Finding the biaxial strain in the (0001) plane that gives SiGe (P3m1) a specified density

At which biaxial strain in the (0001) plane does the density of SiGe (P3m1) come to 3.791 g/cm³, within 0.010 g/cm³? Calculations with PET-OMAD-S, carried out in UPET 0.3.1, are used to answer this. Runs are possible at 0, +1.2, +2.4 and +3.6 %, and at no intermediate or other setting.

The initial calculation at 0 % yields 3.936 g/cm³. It is known that stretching a crystal usually lowers its density. As the value so far is too high, the next setting lies on the side this indicates, and the run at +1.2 % gives 3.865 g/cm³.

A linear estimate from the last two results places the target at about +2.5 %. The closest setting available, +2.4 %, gives 3.796 g/cm³. This result is acceptable within the tolerance, which ends the search.